This section determines the pressure at which the maximum zone-centre phonon frequency without LO shift of GaInSb2 (P3m1) reaches 196.00 cm⁻¹, within 0.60 cm⁻¹, using PET-OMat-S calculations in UPET 0.3.1. Calculations are available only at the settings 0, 0.5, 1 and 2 GPa.

At 0 GPa, the initial run gives 189.79 cm⁻¹.

The value from the first run, made at the end of the available range, is too low. The search accordingly moves to the settings that remain on one side, beginning with 0.5 GPa, which gives 192.91 cm⁻¹.

A straight line through the last two runs reaches the target at about 1.00 GPa. The nearest available setting is 1 GPa, which gives 195.95 cm⁻¹.

The target of 196.00 cm⁻¹ is thereby met within the tolerance, and the search ends after three runs.